## ZrWMo4N6 (P3m1): dependence of the uniaxial stress on strain along [1-100] under uniaxial stress

Calculations with CHGNet 0.3.0 in the chgnet package were used to find the strain along [1-100] under uniaxial stress that brings the uniaxial stress of ZrWMo4N6 (P3m1) to −5.79 GPa within 0.50 GPa. The computed settings are restricted to -3, -1.5, +1.5 and +3 %.

Starting at +3 %, the calculation gives 3.34 GPa. It is known that more stretching needs more tensile stress. As the value so far is too high, the next run used −1.5 % and yielded −2.95 GPa. From a straight line through the previous two runs, the target is expected at about −3.5 %. The next run was therefore made at −3 % and gives −5.86 GPa. This is within the tolerance, and the search ends after three runs.

The runs are collected below in the order in which they were made.

```
strain (%)  uniaxial stress (GPa)
3                            3.34
−1.5                        −2.95
−3                          −5.86
```